Searching among films with (010) faces that contain sulfur for a target electron affinity

This part of the report searches 10 films with (010) faces that contain sulfur for one with an electron affinity of 3.1 eV, within 0.1 eV, and the electron affinity of each candidate is calculated in turn with LDA in GPAW. These calculations start from crystal structures which had been relaxed with r2SCAN beforehand. From earlier calculations, the band gap is available for every candidate, as shown in the following table.

```
candidate	crystal structure	film	band gap (eV)
BaAg2SnS4(010)	I222	7.1 Å	1.6
MgPbS2(010)	Pmmn	17.1 Å	1.3
NaHS(010)	P2_1/m	9.0 Å	3.0
MgZn2CdS4(010)	Cm	7.8 Å	2.4
InBiS2(010)	P2_1/m	11.1 Å	0.3
SrSO3(010)	P2_1/m	5.3 Å	4.1
PbSO3(010)	P2_1/m	10.8 Å	2.9
TlBS3(010)	P2_1/c	17.6 Å	1.6
Pb4Te2SeS(010)	C2/m	4.4 Å	1.4
Li3AlGa2Se3S3(010)	Cm	5.5 Å	1.5
```

For films with (010) faces that contain sulfur, earlier results indicate that a larger band gap usually goes together with a smaller electron affinity. This helped in deciding which candidate to try.

Starting with MgPbS2(010), the electron affinity comes out as 3.5 eV. As this is too high, a crystal with a larger band gap was needed, so BaAg2SnS4(010) (band gap of 1.6 eV) came next and gave 4.3 eV. Contrary to the rule of thumb, the result for BaAg2SnS4(010) went away from the target, showing that the band gap is not all that counts, and so the search carries on. Because the last result is too high, NaHS(010) was taken next, as its band gap of 3.0 eV is larger, and the calculation gives 2.7 eV. The last two results give a straight line that reaches the target at a band gap of roughly 2.6 eV, and MgZn2CdS4(010), whose band gap of 2.4 eV is nearest among those left, gives 4.1 eV. A straight line through the last two results puts the target at a band gap of about 2.8 eV. Of the remaining candidates, PbSO3(010) comes closest with 2.9 eV, and it gives 3.2 eV. This meets the target of 3.1 eV within the tolerance, so the search ends with this crystal after five runs.